## Finding the biaxial strain in the (001) plane that gives PtIrSiGe (Pm) a target in-plane stress

Using PBE in VASP, I searched for the biaxial strain in the (001) plane that gives PtIrSiGe (Pm) an in-plane stress of 6.4 GPa, within 0.7 GPa. The available settings are -3, -1.5, +1.5 and +3 %, and I have no runs between them.

At +3 %, the first result is 7.7 GPa. The last result was too high. Since more stretching needs more tensile stress, the target lies toward -1.5 %, and that run gave -4.8 GPa. Since the target falls between the runs at -1.5 % and +3 %, I run next at +1.5 % in between and get 4.2 GPa. The closest result I obtained is 7.7 GPa, for +3 %. It is not within the tolerance of the target. The neighbouring settings +1.5 % and +3 % bracket 6.4 GPa, and a straight line between their results crosses it at about +2.4 %.